Which of these 9 crystals of three elements comes to a maximum zone-centre phonon frequency without LO shift of 202.07 cm⁻¹, within 20.00 cm⁻¹? Each is calculated in turn with PET-OMat-S using UPET.

Previous calculations supply the following values of bulk modulus:

```
candidate          bulk modulus (GPa)
YInN2 (P3m1)                   107.15
GaInSb2 (P-4m2)                 38.70
WMoSi4 (Cmme)                  208.73
Hf3VB4 (Pm)                    197.94
TiCoF6 (P4/mmm)                 74.07
Al4AsP3 (Amm2)                  78.88
NbGaNi2 (P4/mmm)               172.97
Sc3InN4 (P4/mmm)               182.28
MgScAg2 (Heusler)               72.84
```

Previous work on crystals of three elements shows that their bulk moduli and maximum zone-centre phonon frequencies without LO shift mostly increase together, which guides the selection.

The calculation for WMoSi4, the first candidate, gives 429.62 cm⁻¹. The result is above the target. We turn to YInN2, whose bulk modulus is lower at 107.15 GPa, and obtain 519.72 cm⁻¹. Contrary to the expectation from its bulk modulus, YInN2 is further from the target. We continue with this in mind. Since the value exceeds the target, GaInSb2 follows, with a lower bulk modulus of 38.70 GPa. It yields 191.17 cm⁻¹. Its value matches the target of 202.07 cm⁻¹ within the tolerance, so this is the crystal the search looked for.